The target is a lattice parameter c of 5.603 Å for Si7GeSn2 (Cm), with a tolerance of 0.007 Å. The setting varied is the share of Si replaced by B. Each run uses PET-OMAD-S in UPET. Calculations are available only at 0, 3.57, 7.14 and 14.29 %.

The first run is at 0 %. It gives 5.690 Å. A value that is too high came from the first run. That run used a setting at the end of the range. The remaining candidates all lie on one side. 7.14 % comes next. The result is 5.604 Å. This is within the tolerance. The search ends here.